The aim is a mean nearest-neighbour distance of 1.9598 Å (tolerance 0.0004 Å) for BP (zinc blende), to be reached by varying the strain along [001] under uniaxial stress. Calculations use PET-MAD-S 1.6 in UPET 0.3.1. Runs can be carried out only at -2.4, -1.6, -0.8 and 0 %, with no intermediate settings.

Starting from 0 %, the calculation gives 1.9658 Å.

-1.6 % is chosen next because the value is too high and stretching a crystal usually moves its atoms apart. This run gives 1.9600 Å.

The search is complete after two runs, since this value matches the target within the tolerance.